Which strain along [001] under uniaxial stress gives AlInAsP (Pmm2) a band gap of 1.737 eV, within 0.009 eV? Each run is an HSE06@PBE calculation in GPAW. Before the calculations, each structure was relaxed using PBEsol. Only the settings -1.5, 0, +1.5 and +3 % are open for runs.

First run at 0 %: 1.792 eV. This is too high, but one point gives no direction. Trying -1.5 %, which gives 1.855 eV. From a linear estimate, the target lies at about +1.3 %. Running the nearest setting, +1.5 %: 1.731 eV. That lies close enough to the target of 1.737 eV, and the search stops here after three runs.